Search for a target formation energy in a set of crystals that contain yttrium

This brief records a search among 13 crystals that contain yttrium for a formation energy of −0.78 eV/atom (tolerance 0.10 eV/atom). Each candidate is calculated in turn with VASP 6.6.1 at the PBEsol level.

For each candidate, the mean nearest-neighbour distance has already been calculated. These values are as follows.

| candidate | mean nearest-neighbour distance (Å) |
|---|---|
| Y3MgTl2 (P-3m1) | 3.1523 |
| YScAl2O6 (Imm2) | 1.9345 |
| Y2Ga3InN6 (P31m) | 2.0082 |
| Y3Sc4AlN8 (Pmmm) | 2.2328 |
| YTi3N4 (Pm-3m) | 2.1944 |
| Y4AsP3 (Pm-3m) | 2.8202 |
| YScO3 (C2/m) | 2.0856 |
| YTaCu2Si4 (P4mm) | 2.5113 |
| YTaSe4 (P2/c) | 2.5664 |
| YZnPb (half-Heusler) | 2.8768 |
| Y4TaNb2SbO16 (C2) | 1.9668 |
| YNbPt2 (Amm2) | 2.7557 |
| YZrAg6 (R-3m) | 2.8374 |

Among crystals that contain yttrium, a larger mean nearest-neighbour distance has in earlier results mostly gone together with a higher formation energy. The search makes use of this tendency. Calculation begins with YZrAg6, which gives −0.12 eV/atom. The last value being too high, YTaSe4 follows, with a smaller mean nearest-neighbour distance of 2.5664 Å. It returns −1.10 eV/atom. From the last two results, a straight line indicates a mean nearest-neighbour distance of roughly 2.6549 Å. YNbPt2, whose mean nearest-neighbour distance of 2.7557 Å is nearest among those left, gives −0.75 eV/atom. This crystal therefore meets the requirement, and the search concludes after three runs.